# Tuning the mean nearest-neighbour distance of MnNi (CsCl type) by thickness of a film with (110) faces

To find the thickness of a film with (110) faces that gives MnNi (CsCl type) a mean nearest-neighbour distance of 2.451 Å (within 0.002 Å), we ran a series of SevenNet-0 calculations in SevenNet 0.13.0. For this question, the choice is limited to 4.1, 8.1, 12.2 and 16.3 Å, since those are the only settings at which runs are possible.

Starting at 12.2 Å, we obtain 2.484 Å. Since the value is too high and one run says nothing about direction, we add a run at 4.1 Å, which yields 2.452 Å. This is acceptably close to the target of 2.451 Å, so the search is complete.